Sought is the crystal among 14 crystals of space group R3m that contain phosphorus with a mean nearest-neighbour distance of 2.4829 Å, within 0.0200 Å. The mean nearest-neighbour distance is calculated one candidate at a time with r2SCAN in VASP. The candidates are listed with their known mean atomic mass.

```
candidate   mean atomic mass (u)
Al4SbAs2P                     51
CuSiPS                        39
K4HgAsP                       66
AlGa4P3N2                     43
Sr3VPO8                       36
In5AsP4                       77
Al7As3P4                      38
MgSnP2                        51
B7Sb3P4                       40
CuGeP2                        50
In2SbP                        96
Ga4SbAsP2                     67
In2PN                         69
Al3InSb2P2                    63
```

For crystals of space group R3m that contain phosphorus, earlier calculations indicate that the mean nearest-neighbour distance is mostly larger where the mean atomic mass is higher. Candidates are selected with this in mind. For Al7As3P4, the first candidate, the mean nearest-neighbour distance comes out as 2.3926 Å. The result is too low. AlGa4P3N2, whose mean atomic mass is higher at 43 u, follows and gives 2.1287 Å. The result for AlGa4P3N2 moved away from the target, against the rule of thumb, so the mean atomic mass is not all that counts. The search is continued. Since the value is too low, K4HgAsP is calculated next for its higher mean atomic mass of 66 u. The result is 2.9478 Å. This is too high, so a crystal with a lower mean atomic mass is taken next: CuGeP2, with 50 u. It gives 2.2650 Å. This is too low, so a crystal with a higher mean atomic mass is taken next: Al3InSb2P2, with 63 u. It gives 2.4835 Å. This crystal is therefore the one that was sought, and the search ends.